Which pressure brings the effective electron mass of LaSc2BiO6 (P3m1) to 0.710 mₑ, give or take 0.007 mₑ? The calculations below, done with PBE in VASP 6.6.1, settle it. Settings other than 0, 2.5, 5 and 7.5 GPa could not be run, so only those values are covered.

First try: 2.5 GPa, which gives 0.667 mₑ. That is too low, and one run doesn't show which way to go, so the second run is at 5 GPa. It gives 0.711 mₑ.

That is within tolerance of the target, so the search stops here. To hit 0.710 mₑ exactly, interpolation between runs suggests about 4.94 GPa.